## Choice of the pressure for a given density of MnCo2 (CdI2 type)

The aim is to find the pressure at which MnCo2 (CdI2 type) has a density of 9.80 g/cm³, to within 0.01 g/cm³. Calculations use PBEsol in Quantum ESPRESSO. Runs are possible only at 0, 2.5, 5 and 7.5 GPa.

At 0 GPa, the first run gives 9.57 g/cm³.

So far the value is too low. We know that pressure raises the density. The search therefore moves to 5 GPa and obtains 9.72 g/cm³.

A straight line through the last two runs reaches the target at about 7.7 GPa. The nearest available setting is 7.5 GPa. It gives 9.80 g/cm³.

The target is met within the tolerance, and the search is complete.

Table of all runs, in the order carried out:

```
pressure (GPa),density (g/cm³)
0,9.57
5,9.72
7.5,9.80
```